Which of 11 crystals of space group P6_3mc has a volume per atom of 32.00 Å³, within 0.50 Å³? To answer this, the volume per atom is computed with PBEsol+D3, using SIESTA 5.4.2, for one candidate at a time.

The following table gives the known mean atomic mass of every candidate.

| candidate | mean atomic mass (u) |
|---|---|
| Ga2InN3 | 49.38 |
| In2SeS | 85.17 |
| CaI2 | 97.96 |
| Ga2InAs3 | 79.84 |
| MgI2 | 92.70 |
| Ga2InP3 | 57.86 |
| ZnTe | 96.49 |
| MgS | 28.18 |
| SnS2 | 60.94 |
| Ga2SeS | 62.62 |
| In2TeSe | 109.05 |

Among crystals of space group P6_3mc, a higher mean atomic mass has mostly gone with a larger volume per atom in earlier results, and the search makes use of this. For the first candidate, Ga2SeS, the calculated volume per atom is 22.52 Å³. This is too low, so the next candidate should have a higher mean atomic mass: ZnTe, with 96.49 u. It gives 28.24 Å³. Because the last result is too low, the search moves to a crystal with a higher mean atomic mass, namely In2TeSe (109.05 u). The result is 31.72 Å³. That result is within the tolerance, so this is the crystal that was sought.